Here 12 crystals that contain gallium are searched for an isotopically pure lattice thermal conductivity at 300 K of 40.45 W/(m K), within 1.00 W/(m K), with one candidate at a time calculated by r2SCAN in VASP.

The table below lists the mean atomic mass, already known, for each candidate.

| candidate | mean atomic mass (u) |
|---|---|
| AlGaAsP (R3m) | 50.65 |
| AlGa2SbAs2 (P3m1) | 73.01 |
| GaAs (zinc blende) | 72.32 |
| GaAlN2 (I-42d) | 31.18 |
| GaAlP2 (I-42d) | 39.66 |
| AlGaPN (Pmc2_1) | 35.42 |
| Ga2AsP (P-4m2) | 61.34 |
| GaAlP2 (P-4m2) | 39.66 |
| GaSiP (R3m) | 42.93 |
| GaAlAs2 (I-42d) | 61.64 |
| AlGaAg2O4 (P-3m1) | 47.06 |
| Al2Ga2SbAs3 (Amm2) | 67.49 |

Earlier results for crystals that contain gallium show that those with a higher mean atomic mass mostly have a lower isotopically pure lattice thermal conductivity at 300 K, which guides the choice among these candidates.

Calculated first, Al2Ga2SbAs3 gives 29.75 W/(m K).

That is too low, so a crystal with a lower mean atomic mass comes next: Ga2AsP, whose mean atomic mass is 61.34 u. It gives 45.49 W/(m K).

Linear estimation from the last two results suggests a mean atomic mass of about 63.31 u. Nearest among those left is GaAlAs2, with 61.64 u, which gives 40.16 W/(m K).

Since this is within the tolerance of the target value, this crystal is the one that was looked for, found after three runs.